Finding a target minimum direct gap among crystals of space group R3

To find which of 12 crystals of space group R3 reaches a minimum direct gap of 2.9 eV within 0.1 eV, the minimum direct gap is calculated for one candidate after another with HSE06@PBE in GPAW 26.7.0. The structures used here come from an earlier relaxation with r2SCAN. For all candidates, the mean atomic mass is known beforehand:

| candidate | mean atomic mass (u) |
|---|---|
| MgCdWGeO6 | 48.9 |
| MgCdGePbO6 | 51.3 |
| Al3InO6 | 29.2 |
| In5BN6 | 55.7 |
| Ag3SBr | 87.1 |
| Li2ZrSeO6 | 28.0 |
| YAlGaInO6 | 39.6 |
| Na2TaNbS6 | 51.2 |
| CsZnAs3O6 | 47.2 |
| AlGa2InO6 | 37.7 |
| K6TaNbSe8 | 71.3 |
| Ge7C5 | 47.4 |

Trend from earlier results, limited to crystals of space group R3: higher mean atomic mass, mostly smaller minimum direct gap. Candidates are picked accordingly. First calculated: Na2TaNbS6, at 2.0 eV. This is too low, so the next candidate has a lower mean atomic mass: YAlGaInO6, with 39.6 u. It gives 4.6 eV. From the last two points, a linear estimate points to a mean atomic mass of roughly 47.2 u. CsZnAs3O6, with 47.2 u, is the nearest candidate left. Its result is 4.3 eV. This is too high, so the next candidate has a higher mean atomic mass: MgCdWGeO6, with 48.9 u. It gives 3.0 eV. This is the crystal sought, and the search ends.